The aim of this part of the work was to locate the strain along [1-100] under uniaxial stress for which the uniaxial stress of MgZn2BeS4 (R3m) equals 2.082 GPa within a tolerance of 0.200 GPa. The calculations were carried out with PBEsol in VASP 6.6.1. Since runs are possible only at -2.4, -1.2, +1.2 and +2.4 %, the answer is restricted to these values.

At +1.2 %, the initial run gives 1.097 GPa.

It is known that more stretching needs more tensile stress. As the current result was too low, this pointed to +2.4 % as the next setting, and the run there gave 2.114 GPa. This is close enough to the target of 2.082 GPa to fall within the tolerance, which ended the search.